We look for the pressure at which the band gap of MgAlInO4 (R3m) reaches 4.74 eV within 0.01 eV, and answer this with mBJ calculations in VASP 6.6.1. Before these calculations, the crystal structures are relaxed with PBEsol. Only the settings 0, 1.5, 3, 4.5 and 6 GPa are open to calculation.

Our first run uses 0 GPa and returns 4.61 eV. A first result below the target at the outermost setting leaves only one direction open. The search therefore turns to 3 GPa and finds 4.74 eV. The value falls within the tolerance, and the search concludes here.